# Candidates for a given band gap among crystals that contain gallium

It is to be found which of 13 crystals that contain gallium reaches a band gap of 1.0 eV to within 0.1 eV. For this, PBE calculations in SIESTA 5.4.2 are run on one candidate at a time.

The formation energy of each candidate, as known from earlier calculations, is listed in the following table.

| candidate | formation energy (eV/atom) |
|---|---|
| AlGaS3 (Cm) | -0.83 |
| LaAl2GaO6 (R3) | -2.73 |
| La3Al2GaO9 (P-3m1) | -3.12 |
| AlGaInAs3 (P3m1) | -0.34 |
| AlGa3In4O12 (R3) | -1.79 |
| AlGa3As2N2 (Fmm2) | -0.30 |
| AlGa7P6N2 (R3m) | -0.34 |
| AlGa3SbAs2P (Pm) | -0.32 |
| Hf4ZnAl4Ga2Ag (P-1) | -0.38 |
| ZrGa2WO8 (Amm2) | -2.11 |
| GaIn5N6 (Cm) | -0.10 |
| Al5Ga2As5P2 (R3m) | -0.50 |
| GaInN2 (P3m1) | -0.23 |

The selection is guided by a trend seen in earlier results for crystals that contain gallium: where the formation energy is higher, the band gap is mostly smaller.

A first calculation was made for Hf4ZnAl4Ga2Ag, giving 0.0 eV.

To bring the result up, a candidate with a lower formation energy is needed. The next calculation is for AlGaS3, with a formation energy of -0.83 eV/atom, and gives 1.1 eV.

This crystal is therefore taken to be the one sought, and the search is concluded after two runs.